The question is at which thickness of a film with (100) faces the band gap of MgGeO3 (C2/m) reaches 2.144 eV, within 0.010 eV. This is answered by calculations with PBEsol in VASP. Only a fixed set of settings can be used for the runs, namely 5.3, 10.7, 16 and 21.3 Å.

The first run, at 10.7 Å, gives 2.030 eV. Too low a value is obtained. To find the direction, a further run was made at 16 Å, with a result of 2.112 eV.

The last step went the right way but not far enough, so 21.3 Å is tried next. It gives 2.147 eV. This falls within the tolerance, so the search is complete after three runs.